At which thickness of a film with (10-10) faces does the net spin moment per atom of CrPtTe4 (P-3m1) reach 0.484 μB, within 0.010 μB? We answer this with PBEsol calculations in VASP. The setting must come from the list 3.4, 6.9, 10.3 and 13.7 Å, as these are the only values at which a run is possible.

A first calculation at 10.3 Å returns 0.440 μB. The value falls short of the target, and one point alone gives no direction. We therefore run at 6.9 Å and find 0.480 μB. This lies within the tolerance, and the search ends after two runs.